### Screening crystals of space group C2 by minimum direct gap

The search covers 10 crystals of space group C2. The goal is a minimum direct gap of 0.490 eV, within 0.100 eV. Each candidate is calculated in turn with rSCAN in GPAW. The structures were not relaxed with the method used here. They were relaxed with r2SCAN first.

The mean atomic mass of each candidate is already known:

```json
[
  {"candidate": "AlIn3As2P2", "mean atomic mass (u)": 72.9},
  {"candidate": "Sc3InB2N6", "mean atomic mass (u)": 29.6},
  {"candidate": "TiSi2O6", "mean atomic mass (u)": 22.2},
  {"candidate": "AlIn3Sb2As2", "mean atomic mass (u)": 95.6},
  {"candidate": "In5As3P2", "mean atomic mass (u)": 86.1},
  {"candidate": "Sc3Al2InN6", "mean atomic mass (u)": 32.3},
  {"candidate": "Ga5As2P3", "mean atomic mass (u)": 59.1},
  {"candidate": "Si2SnCO8", "mean atomic mass (u)": 26.2},
  {"candidate": "Sc3Ga2InN6", "mean atomic mass (u)": 39.4},
  {"candidate": "Si2GeSnO8", "mean atomic mass (u)": 31.3}
]
```

In crystals of space group C2, mean atomic mass and minimum direct gap mostly move in opposite directions, according to earlier results. So a higher mean atomic mass points to a smaller minimum direct gap. This guides the choice.

First comes TiSi2O6, with a minimum direct gap of 4.821 eV. The result is above the target, so a crystal with a higher mean atomic mass comes next. This is AlIn3Sb2As2, with 95.6 u. Its result is 0.455 eV. This is the crystal that was sought. The search ends.